**The minimum direct gap as a search criterion across single layers that contain sulfur**

We look among 9 single layers that contain sulfur for one with a minimum direct gap of 0.63 eV, within 0.07 eV. The minimum direct gap is calculated for one candidate at a time, with r2SCAN in GPAW. Earlier calculations give the mean nearest-neighbour distance of each candidate:

| candidate | mean nearest-neighbour distance (Å) |
|---|---|
| HfSn3S8 | 2.56 |
| Pt2SnS6 | 2.41 |
| ZnSnS2 | 2.42 |
| CdSnS2 | 2.49 |
| HgSnS2 | 2.56 |
| HfS2 | 2.55 |
| ScGeBiS4 | 2.64 |
| W3MoSeS7 | 2.42 |
| GeBi2S4 | 2.70 |

In earlier results for single layers that contain sulfur, a smaller minimum direct gap mostly comes with a larger mean nearest-neighbour distance. Candidates are chosen with this in mind. We start with HfS2. It gives 2.42 eV. This is too high, so a crystal with a larger mean nearest-neighbour distance is next: GeBi2S4, with 2.70 Å. It gives 0.64 eV. The tolerance is met. The search is complete after two runs.